We look for the thickness of a film with (110) faces that gives MgO (rock salt) an electron affinity of 2.097 eV, to within 0.005 eV. Each run is an r2SCAN calculation in VASP 6.6.1. For this search, the available settings are 6, 10.4, 14.9 and 19.3 Å. Values in between cannot be calculated.

The first run, at 10.4 Å, gives 2.152 eV. Too high, then. With one run, the direction is not yet clear. We try 14.9 Å next and get 2.100 eV. Close enough. The target of 2.097 eV is reached, and the search ends after two runs.